The density of MnNiSb (half-Heusler) should come to 7.554 g/cm³, within 0.010 g/cm³. The question is which biaxial strain in the (001) plane achieves this, and PET-OMat-S calculations in UPET 0.3.1 settle it. The calculations could be run only at 0, +0.75, +1.5 and +2.25 %.

The search begins at +1.5 %, which gives 7.424 g/cm³. The result is too low. Basic physics says that stretching a crystal usually lowers its density. This makes 0 % the sensible next setting. It returns 7.555 g/cm³. This result is close enough to the target of 7.554 g/cm³. The search is over after two runs.